**A search over strain along [0001] under uniaxial stress for a given density in Bi2Te3 (R-3m)**

The question is at which strain along [0001] under uniaxial stress the density of Bi2Te3 (R-3m) reaches 7.276 g/cm³, to within 0.004 g/cm³. We answer it by calculation with rVV10 in the unnamed code. The calculations are limited to a fixed set of settings, namely 0, +0.8, +1.6 and +2.4 %, and no values in between are available.

The first run, at 0 %, gives 7.360 g/cm³. The value so far is too high. Since stretching a crystal usually lowers its density, the next setting should lie on the side this indicates, and so we take +1.6 %, which gives 7.307 g/cm³.

Treating the last two runs as lying on a straight line, the target falls at about +2.54 %. At +2.4 %, the nearest available setting, we find 7.278 g/cm³. This is within the tolerance, and the search is complete after three runs.